# Choosing among crystals that contain magnesium to match a set band gap

The question here is which of 14 crystals that contain magnesium has a band gap of 3.6 eV, to within 0.1 eV. We calculate the band gap for one candidate at a time with rVV10 in Quantum ESPRESSO. The crystal structures were relaxed beforehand with PBEsol. For every candidate, the mean atomic mass is known in advance and is listed below.

| candidate | structure | mean atomic mass (u) |
|---|---|---|
| Mg3ReH7 | P6_3/mmc | 24 |
| MgCd2C3N6 | C2/m | 31 |
| Mg2PI | R3m | 52 |
| Mg3Zn6Cd3Se8S4 | Cm | 65 |
| MgC2 | I4/mmm | 16 |
| MgS | zinc blende | 28 |
| MgCN2 | R-3m | 16 |
| Mg2As2O7 | C2/m | 28 |
| MgS | rock salt | 28 |
| MgSe | wurtzite | 52 |
| MgZnPI | Pm | 62 |
| MgS | wurtzite | 28 |
| Mg2CdC3N6 | C2/m | 23 |
| MgZn2CdSe4 | P3m1 | 73 |

In earlier work on crystals that contain magnesium, the band gap has generally been smaller where the mean atomic mass is higher, so we pick candidates with that in mind.

For MgCd2C3N6, the first candidate, the calculated band gap is 2.3 eV.

Too low, then, so we look for a lower mean atomic mass and pick MgCN2 (16 u). The result is 3.6 eV.

The result meets the target of 3.6 eV, so this is the crystal we wanted.